Among 10 crystals of three elements, we looked for one with a band gap of 2.29 eV, within 0.10 eV. The band gap was calculated with PBE in Quantum ESPRESSO 7.5, candidate by candidate. The geometries came from an earlier relaxation with PBEsol.

Each candidate came with a known mean atomic mass, shown below.

```
candidate  structure  mean atomic mass (u)
ZrPtGe         P-43m                 119.6
Ga3AlAs4          Pm                  67.0
ZnCuPt2      Heusler                 129.8
BNO4             I-4                  14.8
YAgF4           R-3m                  45.5
Ga2InN3       I4/mmm                  49.4
Si3SnO8         Immm                  27.6
V2ZnO6            C2                  29.3
MgZn5S6         P31m                  45.3
Al3InN4       P6_3mc                  31.5
```

Earlier results for crystals of three elements showed a pattern. Those with a higher mean atomic mass mostly had a smaller band gap. This guided the choice.

Si3SnO8 was calculated first. The band gap was 3.58 eV. Above the target. A crystal with a higher mean atomic mass was needed. We took Ga2InN3 (49.4 u), which gave 0.35 eV. A straight line through the last two results put the target at a mean atomic mass of about 36.3 u. Of the crystals left, Al3InN4 came nearest, with 31.5 u. It gave 2.65 eV. That was too high. So a crystal with a higher mean atomic mass came next: MgZn5S6, with 45.3 u. It gave 2.43 eV. From the last two results, a straight line pointed to a mean atomic mass near 54.1 u. We took YAgF4, whose mean atomic mass was 45.5 u. It gave 2.34 eV. YAgF4 met the target with 2.34 eV. We stopped after five runs.